Finding the biaxial strain in the (001) plane that gives Si (diamond) a chosen density

Which biaxial strain in the (001) plane gives Si (diamond) a density of 2.310 g/cm³, within 0.006 g/cm³? This is found by calculation, with PBEsol in Quantum ESPRESSO. Calculations are limited to -2, -1, 0, +1 and +2 %.

First run at 0 %: the result is 2.328 g/cm³. The value so far is too high. Since stretching a crystal usually lowers its density, the next setting is +1 %, on the side this points to. It gives 2.300 g/cm³. The search ends without a match. 0 % and +1 % are neighbours among the available settings, and their results bracket 2.310 g/cm³, yet both fall outside the tolerance. The closer one is +1 %, with 2.300 g/cm³. Linear interpolation puts the target at about +0.6 %.